Calculations with r2SCAN in the unnamed plane-wave code are used to find at which biaxial strain in the (001) plane the in-plane stress of Na2CoSnO4 (C2/m) comes to 1.9 GPa, within 0.5 GPa. Calculations can be done at -2, -1, +1 and +2 % only.

The search begins at +2 %, which gives 4.0 GPa.

The current result is too high. It is known that more stretching needs more tensile stress. This points to +1 %, which gives 2.1 GPa.

This lies within the tolerance. The search stops here, after two runs.